The search looked for a density of states near the Fermi level of 1.034 states/eV per atom, within 0.030 states/eV per atom, among 14 crystals that contain tantalum. Each candidate was calculated in turn in CP2K at the PBE level. Before these calculations, all structures had been relaxed with PBEsol. Below, the already known mean atomic mass is listed for every candidate.

```
candidate             mean atomic mass (u)
TaWO4 (Cmmm)                          71.5
TiTaSi2 (Pmm2)                        71.2
TiTa2VC4 (Pmmm)                       63.6
TiTaMo2 (P4/mmm)                     105.2
Ti2Ta2NbC5 (R3m)                      61.1
TaMnSi2Pb2 (C2/m)                    117.7
Ta2AlC (R-3m)                        100.2
HfTa2O6 (P-3m1)                       70.7
Ti2Ta2NbNi5 (P4/mmm)                  84.4
Ta5VC4 (P-3m1)                       100.4
Ta2Re3 (R-3m)                        184.1
TaMn2Al (Heusler)                     79.5
Ta3Sn (P6_3/mmc)                     165.4
Ta2NbN3 (P-62m)                       82.8
```

The search was guided by a trend seen earlier for crystals that contain tantalum: where the mean atomic mass was higher, the density of states near the Fermi level was mostly higher as well. The calculation for Ta5VC4, the starting candidate, gave 0.633 states/eV per atom. The value lay below the target, so Ta3Sn, with a higher mean atomic mass (165.4 u), followed. It gave 1.049 states/eV per atom. The crystal therefore met the requirement, and the search stopped here.